Screening of crystals that contain silicon for a target density

Sought: which of 16 crystals that contain silicon has a density of 6.55 g/cm³, within 0.30 g/cm³. The density is calculated with PBEsol+D3(BJ) in VASP 6.6.1, one candidate at a time.

Each candidate's mean atomic mass is known from the start. The values are as follows.

```
candidate	structure	mean atomic mass (u)
SiC	P6_3mc	20
TiSi2	Fddd	35
MoSi2	P6_222	51
WSi2	I4/mmm	80
SiO2	I4_122	20
SiTe	P6/mmm	78
CaAuSi	P-6m2	88
SiO	CsCl type	22
TaSi2	P6_222	79
SiC	zinc blende	20
TaSi2	P6_422	79
HfIn4SiO6	C2	63
SiO2	P4_12_12	20
SrAuSi3	I4mm	74
Si3N4	P-43m	20
SiC	wurtzite	20
```

Earlier results for crystals that contain silicon show that those with a higher mean atomic mass mostly have a higher density. This was used to guide the choice. First candidate: TaSi2 (P6_422). Result: 9.46 g/cm³. Above target, so the next candidate has a lower mean atomic mass: MoSi2 at 51 u, giving 6.55 g/cm³. This crystal meets the target. The search was completed in two runs.